Adjustment of share of In replaced by Ga to reach the required volume per atom of InAs (zinc blende)

At which share of In replaced by Ga does the volume per atom of InAs (zinc blende) come to 25.68 Å³, within 0.30 Å³? Calculations with SevenNet-0+D3(BJ) in SevenNet 0.13.0 answer this. Only the settings 0, 25, 50, 75 and 100 % can be run.

Run 1 at 25 %: 27.03 Å³. Too high. To establish the direction, the next run is at 0 %, which gives 28.43 Å³. Drawing a straight line through the last two points puts the target near 49 %. The run at 50 %, the closest available setting, gives 25.59 Å³. This is within tolerance of the target, and the search ends.